## Determination of the pressure that yields a prescribed lattice parameter c in Sc5In2N7 (I4/mmm)

At which pressure does the lattice parameter c of Sc5In2N7 (I4/mmm) come to 31.78 Å, within 0.02 Å? This is determined below with PBEsol in SIESTA 5.4.2. The settings considered here are restricted to 0, 3, 6 and 9 GPa.

Starting at 0 GPa, the calculation gives 31.96 Å. It is known that pressure usually shortens the lattice parameters. With the current value too high, the calculation was therefore repeated at 6 GPa, which yielded 31.62 Å. A straight line through the last two runs reaches the target at about 3.2 GPa. The nearest available setting, 3 GPa, gives 31.78 Å. With this value, the target of 31.78 Å is met within the tolerance, so the search was ended after three runs.

The following table gathers every run reported here, in order of execution.

```
pressure (GPa),c (Å)
0,31.96
6,31.62
3,31.78
```